For Si5SnC6 (Cm), the strain along [001] under uniaxial stress is varied until the band gap is 2.517 eV within 0.009 eV. All runs use GFN1-xTB in tblite. The settings open to calculation are -0.75, 0, +0.75 and +1.5 %, and no others.

The first run, at 0 %, gives 2.628 eV. Too high, with no direction known from one run. A second run at -0.75 % yields 2.690 eV. The last two runs, joined by a straight line, put the target at about +1.34 %. The run at +1.5 %, nearest available, gives 2.511 eV. That is close enough to the target, so the search stops here.